Finding the biaxial strain in the (0001) plane that gives ZnS (P6_3mc) a target maximum zone-centre phonon frequency without LO shift

At which biaxial strain in the (0001) plane does the maximum zone-centre phonon frequency without LO shift of ZnS (P6_3mc) come to 314.8 cm⁻¹, within 0.5 cm⁻¹? This is determined here with PBE calculations carried out in VASP. The calculations are possible at the settings 0, +1.2, +2.4 and +3.6 % and at no others.

As a starting point, a run at +1.2 % yields 320.3 cm⁻¹.

Because the result is too high and a single run cannot reveal the direction to take, a further calculation follows at +3.6 %. It gives 314.8 cm⁻¹.

This is within the tolerance, and the search ends here after two runs.